Finding a target formation energy among crystals that contain calcium

Which of the 8 crystals that contain calcium reaches a formation energy of −0.80 eV/atom, within 0.06 eV/atom? The candidates are calculated in turn with r2SCAN, using VASP. The mean nearest-neighbour distance of each candidate is known from earlier calculations and is listed in the following table.

\begin{tabular}{lrr}
\hline
candidate & structure & mean nearest-neighbour distance (Å) \\
\hline
Ca3P2 & P-3m1 & 2.88 \\
CaCd3C4O12 & P-1 & 1.49 \\
CaCuAs & P-62m & 2.73 \\
CaRuO3 & I4/mcm & 2.06 \\
Ca2YRuO6 & C2/m & 2.06 \\
BaCaRu2O6 & I-42m & 2.11 \\
CaCO3 & P321 & 1.51 \\
CaTa2O6 & P-31m & 2.04 \\
\hline
\end{tabular}

Among crystals that contain calcium, a larger mean nearest-neighbour distance has mostly been found together with a higher formation energy in earlier results. The search makes use of this.

The calculation for CaCO3, the first candidate, yields −2.45 eV/atom.

The value is below the target, which points to a larger mean nearest-neighbour distance. Accordingly, CaCuAs (mean nearest-neighbour distance 2.73 Å) is calculated and gives −0.84 eV/atom.

This agrees with the target of −0.80 eV/atom within the tolerance, which identifies the crystal sought after two runs.